The question is at which pressure the lattice parameter c of AlCoO3 (R-3) reaches 12.71 Å. A tolerance of 0.01 Å is allowed. Calculations with AM05 in SIESTA answer it. The available settings are 0, 3, 6 and 9 GPa. No others can be used.

A run at 0 GPa comes first. It returns 12.84 Å. The value so far is too high. We know that pressure usually shortens the lattice parameters. The next setting is therefore 6 GPa. It gives 12.73 Å. The direction was right, the step too short. We go on to 9 GPa. The value is 12.68 Å. Setting 6 GPa and setting 9 GPa sit next to each other. Their results enclose 12.71 Å. Neither is within the tolerance. We report 6 GPa, which gives 12.73 Å. The target would be reached at about 7.2 GPa by linear interpolation.